**A search over the share of N replaced by C for a chosen density of states near the Fermi level of Ca2N (R-3m)**

Using PBEsol in Quantum ESPRESSO, we seek the share of N replaced by C for which the density of states near the Fermi level of Ca2N (R-3m) comes to 0.323 states/eV per atom, allowing a tolerance of 0.007 states/eV per atom. Runs were possible at 0, 8.33, 14.29 and 25 % and at no other settings, which limits the question to these points.

Starting at 0 %, the calculation returns 0.307 states/eV per atom. With the first run at a limit of the range and its value too low, the search could move in one direction only. It turned next to 14.29 %, and the result was 0.362 states/eV per atom.

With the target bracketed by the runs at 0 % and 14.29 %, the next calculation at 8.33 % gives 0.344 states/eV per atom. No setting reached the target. The neighbouring settings 0 % and 8.33 % bracket 0.323 states/eV per atom, but neither result falls within the tolerance. The closer of the two is 0 %, at 0.307 states/eV per atom, and a straight line between the two results reaches the target at about 3.6 %.